The pressure at which the density of MgGeO3 (R-3) reaches 4.846 g/cm³, within 0.008 g/cm³, is sought here by calculations with PET-OMat-S in UPET 0.3.1. The settings considered here are restricted to 0, 1.5, 3 and 6 GPa.

A first calculation at 1.5 GPa gives 4.809 g/cm³. It is known that pressure raises the density. With the current value too low, the calculation was therefore repeated at 6 GPa, which yielded 4.932 g/cm³. A straight line through the last two runs reaches the target at about 2.9 GPa. The nearest available setting, 3 GPa, gives 4.851 g/cm³. With this value, the target of 4.846 g/cm³ is met within the tolerance, so the search was ended after three runs.